Task: find the biaxial strain in the (0001) plane at which the band gap of SiO2 (P3_121) reaches 5.625 eV, within 0.006 eV. Calculations use LDA in ABINIT. Structures were not relaxed in these runs. They had been relaxed earlier with PBEsol. The calculations cover 0, +0.75, +1.5 and +2.25 %. No other settings are available.

First run, at +2.25 %: 5.498 eV.

The first run used a setting at the end of the range. Its result was too low. Only settings on one side remain. The next run uses +0.75 %. It gives 5.580 eV.

A linear estimate puts the target near −0.07 %. The run at 0 %, the nearest available, gives 5.622 eV.

That meets the target of 5.625 eV within the tolerance. No further runs are needed.